The aim is the shear strain between [110] and [001] at which B2SbP (P-4m2) has a mean nearest-neighbour distance of 2.0377 Å, within 0.0007 Å. Runs with LDA in Quantum ESPRESSO are used to find it. The available settings are limited to 0, +1.12, +2.25 and +3.38 %.

The first run, at +2.25 %, gives 2.0417 Å.

With the result too high and only one run so far, a second is made at 0 %: 2.0510 Å.

By a straight line through the two latest values, the target lies at about +3.2 %. At +3.38 %, the nearest setting, the result is 2.0372 Å.

This is within the tolerance. The search ends after three runs.